The question here is which of 11 crystals that contain indium reaches a longitudinal speed of sound of 7.11 km/s, give or take 0.20 km/s. We calculated the longitudinal speed of sound one candidate at a time, using MACE-MPA-0+D3(BJ) in MACE.

We already have the mean atomic mass for all candidates. It is given in the following table.

| candidate | structure | mean atomic mass (u) |
|---|---|---|
| Al3InO6 | Pc | 29.18 |
| YSc2InN4 | R3m | 43.71 |
| In4Sb3P | P-43m | 106.94 |
| AlInCu2O4 | C2/m | 41.61 |
| Na2InH4ClO4 | P4/nmm | 22.02 |
| ScInN2 | Imma | 46.95 |
| Y2ScInN4 | R3m | 49.20 |
| ScAl2InS6 | Cm | 40.61 |
| Ga2In2Sb3As | Pmm2 | 101.16 |
| In4PN3 | P-43m | 66.53 |
| Zn3In3AsP2Te3 | Cm | 88.36 |

Earlier results for crystals that contain indium show that those with a higher mean atomic mass mostly have a lower longitudinal speed of sound. We used this to guide which candidate to try. We started with Ga2In2Sb3As, which gives 3.74 km/s. That falls short of the target. Moving to a lower mean atomic mass, we tried ScInN2 at 46.95 u, which gives 7.33 km/s. A linear estimate based on the last two results gives a mean atomic mass of about 50.27 u. Of the remaining crystals, Y2ScInN4 is closest at 49.20 u, and its result is 7.19 km/s. That is close enough, so this is the one.